## How the pressure was adjusted to set the volume per atom of CsPbI3 (cubic perovskite)

The task was to find the pressure that brought the volume per atom of CsPbI3 (cubic perovskite) to 45.602 Å³, within 0.200 Å³. Each run was a PBEsol+D3 calculation done in GPAW 26.7.0. We could only run calculations at 0, 0.5, 1 and 2 GPa, so we limited the search to these settings.

We began with a run at 0 GPa, which gave 47.607 Å³.

At this point the value was too high. We knew that pressure lowers the volume per atom, so we chose 1 GPa as the next setting, on the side that this pointed to. It gave 45.635 Å³. That result fell within the tolerance of the target, and we ended the search after two runs.